Consider GaIn3Se3S (single layer). Calculations with SevenNet-0 in SevenNet are used to find the biaxial strain in its plane at which its film height equals 5.377 Å, to within 0.008 Å. In this exercise the calculations can be carried out only at the settings -2.4, -1.2, 0, +1.2 and +2.4 %, so the answer must be chosen from among these values.

The first run, at 0 %, gives 5.310 Å. This is too low, and a single run does not tell us which way to go, so we make a second run at −2.4 %. It gives 5.393 Å. With the target bracketed by the runs at −2.4 % and 0 %, we take −1.2 % as the next setting and find 5.352 Å. The search therefore ends without a setting that satisfies the tolerance. Between the neighbouring settings −2.4 % and −1.2 % the result passes through the target of 5.377 Å, but neither run lands close enough to it. The best we can offer is −2.4 %, with 5.393 Å. Interpolating linearly between the two results, we would expect to reach the target at about −1.9 %.

The following table brings the runs together in the order in which they were made, so the steps of the exercise can be followed at a glance.

<table>
<tr><th>strain (%)</th><th>height (Å)</th></tr>
<tr><td>0</td><td>5.310</td></tr>
<tr><td>−2.4</td><td>5.393</td></tr>
<tr><td>−1.2</td><td>5.352</td></tr>
</table>